We want to find the share of N replaced by C at which the mean nearest-neighbour distance of Hf3Nb5N8 (Amm2) reaches 2.2330 Å, within 0.0030 Å. We answer this with calculations using PBE in SIESTA. The runs are limited to 0, 25, 62.5, 87.5 and 100 %.

We begin with a run at 87.5 %. It gives 2.2436 Å. The value is too high. With only one run, we do not know which direction helps. We try 62.5 % next and get 2.2327 Å. This is within the tolerance, and the search is finished. If we interpolate between the runs, the value would be exactly 2.2330 Å at about 63.2 %.